Calculations with PET-OMat-S in UPET are used to identify which of 11 crystals of space group P2 that contain oxygen reaches a density of 6.15 g/cm³, within 0.09 g/cm³, by taking the candidates one at a time.

The mean atomic mass is already known for every candidate, and the table below lists it.

```
candidate  mean atomic mass (u)
Na6WSnO8                  35.53
Na6WSiO8                  29.87
Na6WGeO8                  32.65
GeSn3O8                   46.40
HfNbV2O8                  41.77
ZrSn3O8                   47.95
MgZnMo2O8                 34.13
Na6WPbO8                  41.06
YScTa2O8                  51.98
TiSn3O8                   44.33
Hf2TiGeO8                 50.46
```

Among crystals of space group P2 that contain oxygen, a higher mean atomic mass has mostly gone together with a higher density in earlier results, and the search uses this to decide which candidate to try.

The first candidate is GeSn3O8, and its density comes out as 6.62 g/cm³.

That result is too high, so a crystal with a lower mean atomic mass comes next: HfNbV2O8, whose mean atomic mass is 41.77 u. It gives 5.39 g/cm³.

A linear estimate from the last two results places the target at a mean atomic mass of roughly 44.63 u. Among those left, TiSn3O8, with 44.33 u, is nearest, and its result is 6.18 g/cm³.

TiSn3O8 meets the target with 6.18 g/cm³, after three runs in all.